Target: a minimum direct gap of 3.1 eV within 0.1 eV. Candidates: 11 crystals that contain tin. Calculations: HSE06@PBE, GPAW, one at a time. Structures: relaxed with PBE+D3(BJ) before these calculations.

Each candidate, with its mean atomic mass, which is already known:

| candidate | mean atomic mass (u) |
|---|---|
| ZnCdSn2O4 (I4mm) | 60 |
| PtSnSe2S2 (P2/m) | 89 |
| CdSnO2 (P2_1/m) | 66 |
| SnSb2O6 (R3) | 51 |
| HfSnS4 (P3m1) | 71 |
| ZrSnSe4 (P-3m1) | 88 |
| Sn3SeS5 (P3m1) | 66 |
| ZrSnS4 (P3m1) | 56 |
| HgSnSe2 (Cm) | 119 |
| SnF4 (I4/mmm) | 39 |
| ZrSn4Se10 (P-3m1) | 90 |

Trend for crystals that contain tin from earlier results: higher mean atomic mass, mostly smaller minimum direct gap. The candidates are chosen accordingly. First, ZrSn4Se10. Result: 1.5 eV. Too low, so a crystal with a lower mean atomic mass is next: ZnCdSn2O4, with mean atomic mass 60 u. It gives 1.5 eV. The result falls short of the target. Next: SnF4, whose mean atomic mass is lower (39 u). Result: 5.6 eV. Estimate (straight line, last two results): mean atomic mass of 52 u. Remaining candidate closest to it: SnSb2O6, 51 u. Result: 3.1 eV. This crystal is the one sought, and the search ends.